The question for MgO (rock salt) is at which shear strain between [110] and [001] its minimum direct gap reaches 4.437 eV, within 0.009 eV. We answer it with LDA calculations in FLEUR. Before these calculations, the structures were relaxed with a different method, PBEsol. Keep in mind that the calculations can only be done at 0, +1.5, +3 and +4.5 %.

We start at +1.5 % and get 4.563 eV. That is too high, and one run does not show which way to move, so the second run goes at +3 %. It gives 4.500 eV.

A straight line through the last two runs reaches the target at about +4.5 %. The nearest available setting is +4.5 %, which gives 4.432 eV. The search ends here after three runs: +4.5 % gives 4.432 eV, within tolerance of the target of 4.437 eV.